A crystal with a specified minimum direct gap from among films with (11-20) faces that contain oxygen

We sought which of 16 films with (11-20) faces that contain oxygen has a minimum direct gap of 3.51 eV, within 0.10 eV, calculating the minimum direct gap one candidate at a time with r2SCAN in VASP 6.6.1. Table entries below give the mean nearest-neighbour distance of each candidate as known from earlier calculations.

| candidate | crystal structure | film | mean nearest-neighbour distance (Å) |
|---|---|---|---|
| LaLuO3(11-20) | P3m1 | 7.5 Å | 2.1895 |
| MgSiO3(11-20) | R3c | 7.3 Å | 1.7225 |
| ScAlO3(11-20) | R3c | 7.6 Å | 1.8935 |
| PbSbAsO6(11-20) | P312 | 7.8 Å | 1.8889 |
| Al2O3(11-20) | R3m | 6.0 Å | 1.7722 |
| BaMgC2O6(11-20) | R-3m | 7.5 Å | 1.4956 |
| SrGeTeO6(11-20) | P312 | 10.2 Å | 1.9270 |
| GaInO3(11-20) | R3c | 5.3 Å | 1.9556 |
| ScInO3(11-20) | P3m1 | 6.7 Å | 2.0486 |
| Al2CO(11-20) | P-6m2 | 6.9 Å | 1.9167 |
| KIO3(11-20) | R3m | 12.3 Å | 2.0002 |
| LuYO3(11-20) | P3m1 | 7.3 Å | 2.1464 |
| CdGeO3(11-20) | R-3c | 5.3 Å | 1.9163 |
| MgScGaO4(11-20) | R3m | 6.6 Å | 1.9272 |
| InGaZnO4(11-20) | R3m | 8.3 Å | 1.9463 |
| KBrO3(11-20) | R3m | 5.9 Å | 1.8797 |

The choice among the candidates is guided by earlier results for films with (11-20) faces that contain oxygen, in which a larger mean nearest-neighbour distance mostly came with a smaller minimum direct gap.

Calculated first, LuYO3(11-20) has a minimum direct gap of 3.25 eV.

Being too low, this led us to a candidate with a smaller mean nearest-neighbour distance, namely KIO3(11-20) (2.0002 Å), for which the calculation gives 3.48 eV.

This crystal is therefore the one that was looked for, and the search ends after two runs.